Among 10 crystals of four elements, find one with a degree of spin polarisation near the Fermi level of 70 % (tolerance 2 %). Calculations: r2SCAN+rVV10 in VASP 6.6.1, one candidate per run. The structures were relaxed with LDA beforehand. The mean atomic mass is already known for each candidate:

| candidate | structure | mean atomic mass (u) |
|---|---|---|
| TiMnPb2O6 | P4/mmm | 61.32 |
| VTl2CS | P-6m2 | 100.75 |
| MnFeCo3Ni3 | Pmmm | 57.96 |
| Fe3CoNiPd | Amm2 | 65.26 |
| Hf2NbCr2N5 | R3m | 62.39 |
| CaVPbO4 | I4mm | 51.75 |
| SrCaVO4 | I4mm | 34.66 |
| BaCaVO4 | I4mm | 41.76 |
| MnFeCo3Pd3 | Pmmm | 75.86 |
| MnFeCo3Pt3 | Pmmm | 109.10 |

For crystals of four elements, previous calculations show mean atomic mass and degree of spin polarisation near the Fermi level mostly moving in opposite directions: a higher mean atomic mass, a lower degree of spin polarisation near the Fermi level. The choice follows from that.

First up: Hf2NbCr2N5, giving 3 %. As the value fell short of the target, SrCaVO4, whose mean atomic mass is lower at 34.66 u, was calculated next and gave 88 %. By a linear estimate the target needs a mean atomic mass of about 40.53 u. I ran BaCaVO4 (41.76 u), the nearest remaining, and got 92 %. That went against the rule of thumb: BaCaVO4 is further from the target, so more than the mean atomic mass matters. Since the value is too high, the next candidate is TiMnPb2O6, whose mean atomic mass is higher (61.32 u). Result: 70 %. This crystal fits, so the search stops.